# Selecting from films with (11-20) faces by surface energy

Among 10 films with (11-20) faces, we look for a surface energy of 1.104 J/m², give or take 0.040 J/m². The candidates are calculated one after another using PBEsol in the unnamed code.

For each candidate, the mean nearest-neighbour distance is known from earlier calculations and appears below.

```
candidate          crystal structure   film  mean nearest-neighbour distance (Å)
Zn2Cd2TeS3(11-20)               P3m1  8.1 Å                                2.379
ZnInAsTe(11-20)                  R3m  6.4 Å                                2.516
CoAs2O6(11-20)                 P-31m  9.6 Å                                1.823
Al2O3(11-20)                     R3m  4.5 Å                                1.771
CuScO2(11-20)               P6_3/mmc  8.0 Å                                1.868
ZnAl4As4Se(11-20)                R3m  6.0 Å                                2.416
Al3InBAs5(11-20)                 R3m  3.9 Å                                2.300
Mg2BrCl3(11-20)                P-6m2  8.6 Å                                2.430
SrPdP(11-20)                P6_3/mmc  4.1 Å                                2.528
CoSe(11-20)                NiAs type  5.3 Å                                2.284
```

For films with (11-20) faces, earlier results suggest a simple guide: a larger mean nearest-neighbour distance usually comes with a lower surface energy.

Our first calculation is for Al3InBAs5(11-20), and it gives a surface energy of 0.469 J/m². Since the result is below the target, we pick a crystal with a smaller mean nearest-neighbour distance, namely CuScO2(11-20) (1.868 Å). It gives 1.127 J/m². That meets the target of 1.104 J/m², and this crystal is the one we were after.